# Finding the number of layers at which GeS (Pnma) reaches a target electron affinity

To answer at which number of layers the electron affinity of GeS (Pnma) reaches 3.237 eV within 0.010 eV, runs with HSE06@PBE in GPAW are carried out. All calculations start from structures relaxed earlier with rVV10. Only the settings 1, 2, 3 and 4 layers were available for the runs.

At 1 layer, the first run yields 3.004 eV. Because the opening run already used the outermost setting and came out too low, the search could move in one direction only. The next run used 2 layers, with the result 3.157 eV. Although the last step moved toward the target, it fell short, and 3 layers is tried next, giving 3.238 eV. Here the tolerance is met, and the search stops after three runs in total.